Adjustment of the mean nearest-neighbour distance of Ti3NbSi8 (Pmm2) by variation of strain along [100] under uniaxial stress

For Ti3NbSi8 (Pmm2), the strain along [100] under uniaxial stress was sought at which the mean nearest-neighbour distance equals 2.5203 Å to within 0.0009 Å, using UPET with PET-OMat-S. Of all conceivable settings, runs are possible only at -2, -1, 0, +1 and +2 %.

An initial calculation at 0 % resulted in 2.5108 Å. As the result is too low and stretching a crystal usually moves its atoms apart, the search was moved accordingly. With +2 %, 2.5205 Å was obtained. The required value of 2.5203 Å is reproduced within the tolerance. No further settings were tried.